# Finding the biaxial strain in the (111) plane that gives Nb (bcc) a chosen strain normal to the plane

Our task concerns Nb (bcc). We look for the biaxial strain in the (111) plane at which its strain normal to the plane is 2.3 %, within 0.4 %. The calculations use r2SCAN and run in the unnamed plane-wave code. Keep in mind that only a few settings are available. They are -2.4, -1.2, +1.2 and +2.4 %.

We begin at +2.4 %. The first run gives -4.4 %. The current value is too low. Here the physics helps, since a crystal that is stretched in a plane usually gets thinner across it. The next setting is therefore -1.2 %. It gives 2.2 %. That is what we wanted. The target of 2.3 % is reached within the tolerance, and the search ends after two runs.